Task: among 12 crystals of four elements, find one with a minimum direct gap of 3.38 eV (tolerance 0.10 eV). Method: mBJ, in VASP, one candidate per run. Structural relaxation was done separately, with PBE. Known in advance, the mean atomic mass of every candidate:

| candidate | structure | mean atomic mass (u) |
|---|---|---|
| AlGaInSb3 | Cm | 96.13 |
| Zn5TeSe2S2 | I-4m2 | 67.66 |
| KLi6BiO6 | R-3m | 27.55 |
| ScNbPb2O6 | Amm2 | 64.83 |
| Mg2GeSnN4 | Pc | 37.00 |
| LuAgSO | I-4m2 | 82.72 |
| Cd5TeSe2S2 | I-4m2 | 91.17 |
| Zn4GaInO7 | P6_3/mmc | 42.93 |
| Sr2ZrTiO6 | Fm-3m | 41.03 |
| K2MgSnO4 | F-43m | 35.65 |
| LuAl2BiO6 | R3 | 53.39 |
| Ge6Te3Se2S | C2/m | 84.05 |

Trend for crystals of four elements from earlier results: higher mean atomic mass, mostly smaller minimum direct gap. The candidates are chosen accordingly. Starting with K2MgSnO4, the minimum direct gap comes out as 4.29 eV. Since the last result is too high, the next candidate has a higher mean atomic mass: LuAl2BiO6, at 53.39 u, giving 4.04 eV. Above the target, so the choice moves to a higher mean atomic mass. Zn5TeSe2S2 (67.66 u) gives 2.37 eV. Linear estimate from the last two results: mean atomic mass about 59.03 u. Closest remaining candidate: ScNbPb2O6, at 64.83 u. Result: 3.38 eV. The result matches the target 3.38 eV, so this is the crystal looked for. The search stops after four runs.